We search 15 crystals that contain sodium for a transverse speed of sound of 4.1 km/s, within 0.1 km/s, with one PBEsol calculation in the unnamed plane-wave code per candidate.

The volume per atom of each candidate, known from earlier calculations, is listed below.

\begin{tabular}{lrr}
\hline
candidate & structure & volume per atom (Å³) \\
\hline
NaLaSn2O6 & P4/mmm & 13.2 \\
NaLiNb2O6 & R3 & 11.9 \\
NaAgCl2 & Pmmm & 21.0 \\
KNaAl2Te4 & I422 & 29.6 \\
Na2GaCoO4 & C2/m & 9.8 \\
Na2SnO2 & P2\_12\_12\_1 & 16.4 \\
Na3ClF2 & C2/c & 15.9 \\
BaNa3Sr2P3 & Amm2 & 25.6 \\
Na2TaNbO6 & P4/mmm & 12.3 \\
Na3Y3Se5S & Cm & 24.4 \\
NaInS2 & I-42d & 26.2 \\
NaInS2 & R-3m & 20.7 \\
NaAuO & Cmme & 18.4 \\
NaPt2 & cubic Laves & 17.4 \\
Na2H6SeSO10 & P1 & 11.2 \\
\hline
\end{tabular}

Previous results for crystals that contain sodium link a larger volume per atom mostly to a lower transverse speed of sound, and the choice is based on this. For the first candidate, Na2SnO2, the transverse speed of sound is 2.4 km/s. Too low. The next candidate has a smaller volume per atom: Na2GaCoO4, at 9.8 Å³, gives 4.1 km/s. This result is within tolerance of the target, so this is the crystal sought.